At what biaxial strain in its plane does the film height of BiSbS3 (single layer) come to 6.591 Å within 0.020 Å? I determined this with SCAN calculations in VASP 6.6.1. The available runs cover 0, +1.5, +3 and +6 % and nothing in between.

Starting at +6 %, I obtain 6.146 Å. My first run used a setting at one end of the available range, and the value came out too low. That left only the settings on one side. I ran +1.5 % next, and it gave 6.456 Å. From a straight line through the last two runs I expect the target near −0.5 %, so I go to 0 %, the closest available. The result is 6.577 Å. That is close enough, so no further runs were needed.